# Target effective hole mass within a group of crystals that contain hafnium

Among 14 crystals that contain hafnium, which one has an effective hole mass of 0.424 mₑ, within 0.060 mₑ? r2SCAN+rVV10 calculations in VASP are run for one candidate at a time.

Earlier calculations give the band gap of each candidate:

| candidate | structure | band gap (eV) |
|---|---|---|
| HfPdS4 | P2/m | 0.372 |
| HfS2 | P4_2/nmc | 0.990 |
| Hf3SeS5 | P3m1 | 0.910 |
| HfSnSe3S | P3m1 | 0.603 |
| HfSe2 | CdI2 type | 0.809 |
| HfTiPb2O6 | Fm-3m | 2.796 |
| HfO2 | fluorite | 4.337 |
| Hf4SeS7 | P3m1 | 1.211 |
| ZrHfSeS3 | P3m1 | 0.838 |
| ZrHf3O8 | Pm-3m | 3.957 |
| HfGeSn2O8 | Pmm2 | 1.510 |
| HfSi2GeO8 | Pmm2 | 3.848 |
| HfSi4GeN8 | R3m | 2.043 |
| HfSn2Se3S3 | Cm | 0.682 |

Among crystals that contain hafnium, those with a larger band gap mostly have a larger effective hole mass. The search uses this.

The search starts with HfSe2. The result is 0.324 mₑ.

The result is below the target. Hf3SeS5 has a larger band gap (0.910 eV) and is tried next. It gives 0.329 mₑ.

That is too low. So the next candidate has a larger band gap: HfS2, with 0.990 eV. It gives 0.422 mₑ.

That matches 0.424 mₑ. Search done after three runs.